Which of 12 films that contain scandium has a band gap of 0.497 eV, within 0.100 eV? To find out, we calculate the band gap with PBEsol in Quantum ESPRESSO, one candidate at a time.

We can start from earlier results, which give the following values of mean nearest-neighbour distance for the candidates.

| candidate | crystal structure | film | mean nearest-neighbour distance (Å) |
|---|---|---|---|
| Sc2GaN3(10-10) | P-3m1 | 8.1 Å | 2.02 |
| Sc2GeTe2Se2(100) | Imm2 | 8.4 Å | 2.66 |
| ScIrSi3(100) | I4mm | 8.1 Å | 2.41 |
| ScGaN2(11-20) | P3m1 | 10.1 Å | 1.95 |
| Sc2SeSO(11-20) | P6_3mc | 5.3 Å | 2.24 |
| Y2ScAlO6(11-20) | – | 8 Å, O at the surface | 1.97 |
| ScAlCu2O4(010) | C2/m | 4.5 Å | 1.84 |
| ScInN2(11-20) | P3m1 | 3.5 Å | 2.02 |
| LaYSc2O6(010) | Cm | 5.2 Å | 2.03 |
| Sc3AlN4(11-20) | R-3m | 4.7 Å | 2.07 |
| Sc2O3(11-20) | R3m | 10.2 Å | 1.99 |
| Sc2InN3(001) | Immm | 19.2 Å | 2.18 |

Among films that contain scandium, a larger mean nearest-neighbour distance has mostly gone together with a smaller band gap in earlier results. That helps decide which candidate to try.

We start with Y2ScAlO6(11-20), which comes out at 3.705 eV. That is too high, so the next pick has a larger mean nearest-neighbour distance: ScIrSi3(100), at 2.41 Å. It gives 0.000 eV. Since the value falls short, we look for a smaller mean nearest-neighbour distance and choose Sc2InN3(001), with 2.18 Å. Its result is 0.440 eV. So this is the crystal we set out to find, and it took three runs to get there.